For SiGeSn2O8 (Cmm2), the biaxial strain in the (010) plane is sought at which the minimum direct gap equals 0.936 eV to within 0.060 eV. The calculations use PBEsol in VASP. Runs may be made at -1.5, 0, +1.5 and +3 %. No other settings are possible.

The initial run at 0 % gives a value of 1.355 eV. The value is too high, but a single run does not indicate the direction. A second run at -1.5 % gives 1.655 eV. A straight line through the last two runs reaches the target at about +2.1 %. The nearest setting available is +1.5 %, which gives 1.052 eV. The last step did not go far enough. Continuing to +3 % gives 0.747 eV. Since +1.5 % and +3 % are neighbours among the available settings and bracket the target of 0.936 eV without either meeting the tolerance, no suitable setting exists. The better of the pair is +1.5 %, which gives 1.052 eV. A linear fit between the two results puts the crossing at about +2.1 %.

A summary of the runs, in the sequence in which they were made, is given below.

| strain (%) | minimum direct gap (eV) |
|---|---|
| 0 | 1.355 |
| -1.5 | 1.655 |
| 1.5 | 1.052 |
| 3 | 0.747 |